Finding the pressure that gives MgGeO3 (R32) a wanted maximum zone-centre phonon frequency without LO shift

Calculations with PBE in VASP 6.6.1 are used to determine the pressure at which the maximum zone-centre phonon frequency without LO shift of MgGeO3 (R32) comes to 706.81 cm⁻¹, within a tolerance of 3.00 cm⁻¹. Runs can be made at 0, 2, 4 and 8 GPa, but not at values in between or beyond these.

The search opens with a run at 0 GPa, and the result is 684.12 cm⁻¹. An extreme setting was used for the first run, and the value it produced is too low. This leaves settings on one side only, and the natural next step is 2 GPa. That run gives 691.81 cm⁻¹. A linear estimate from the last two runs places the target at roughly 5.9 GPa, so the next run is at the nearest available setting, 4 GPa. It gives 699.06 cm⁻¹. A straight line through the last two runs reaches the target at about 6.1 GPa. The nearest available setting is 8 GPa, and there the result is 713.11 cm⁻¹. In the end, no setting qualifies. The target of 706.81 cm⁻¹ falls between the results for the adjacent settings 4 GPa and 8 GPa, and both lie outside the tolerance. The closest result belongs to 8 GPa, namely 713.11 cm⁻¹, and linear interpolation between the two indicates that the target would be met at about 6.2 GPa.

All of the calculations mentioned above appear in the table below, listed in the order in which they were run.

| pressure (GPa) | max. phonon at Γ, no LO shift (cm⁻¹) |
|---|---|
| 0 | 684.12 |
| 2 | 691.81 |
| 4 | 699.06 |
| 8 | 713.11 |